### Target band gap of TlPbI2Br (Pmmm): scan over pressure

Calculations with GLLB-SC in GPAW were run for TlPbI2Br (Pmmm) to find the pressure giving a band gap of 2.2 eV, within 0.1 eV. All structures used here had first been relaxed with r2SCAN. Runs could be carried out only at 0, 0.5, 1, 1.5 and 2 GPa.

We started at 1.5 GPa, which gave 1.8 eV. The value was below the target. Since a single run gave no direction, we tried 0.5 GPa next, which gave 2.2 eV. This was close enough to the target, and we stopped the search at that point.